Locating a wanted substitution energy among point defects in crystals that contain indium

To find a substitution energy of 3.22 eV, within 0.10 eV, among 14 point defects in crystals that contain indium, we evaluate the candidates one at a time with r2SCAN+rVV10 in the unnamed code. Earlier calculations supply the distance to the site's neighbours for all candidates, and the table below lists them.

| candidate | crystal structure | defect | mean distance to neighbours (Å) |
|---|---|---|---|
| In2Te3 | R-3m | Sc-doped, cell of 35 atoms | 2.95 |
| In2Ni3Se2 | R-3m | Al-doped, cell of 28 atoms | 2.41 |
| In4CuAg3Te8 | P-4 | Sb-doped, cell of 32 atoms | 2.70 |
| GaInN2 | P-4m2 | Pb-doped, −0.5% biaxial strain in the (001) plane, cell of 32 atoms | 2.21 |
| In2O3 | R-3c | Mo-doped, cell of 40 atoms | 2.13 |
| ScAlGaInO6 | R3 | Mg-doped, cell of 40 atoms | 2.11 |
| GaInSb2 | P3m1 | Cd-doped, cell of 36 atoms | 2.76 |
| InS | Pnnm | Hg-doped, cell of 32 atoms | 2.70 |
| Ga3InS4 | P3m1 | Pb-doped, cell of 32 atoms | 2.68 |
| Al2In3N5 | R3m | Pb-doped, cell of 40 atoms | 2.23 |
| GaInSbAs | Pmm2 | Si-doped, cell of 32 atoms | 2.53 |
| AlIn3N4 | P-43m | Fe-doped, cell of 32 atoms | 1.98 |
| In2Si2O7 | Fd-3m | Pb-doped, cell of 44 atoms | 2.20 |
| ScAl2In3N6 | P31m | Sn-doped, cell of 36 atoms | 2.07 |

The search draws on a trend among point defects in crystals that contain indium: in earlier results, those with a larger distance to the site's neighbours mostly show a lower substitution energy. A calculation for Hg-doped InS, the first candidate, yields 1.83 eV. The result falls short of the target. We turn to a crystal with a smaller distance to the site's neighbours, Al-doped In2Ni3Se2 with 2.41 Å, and obtain 0.17 eV. The calculation for Al-doped In2Ni3Se2 departs from the target instead of approaching it. Other factors besides the distance to the site's neighbours clearly play a part, and the search proceeds. Since the value is too low, the search moves to Fe-doped AlIn3N4, whose distance to the site's neighbours is smaller at 1.98 Å. Its result is 3.30 eV. This crystal is the one the search looks for, so the search ends.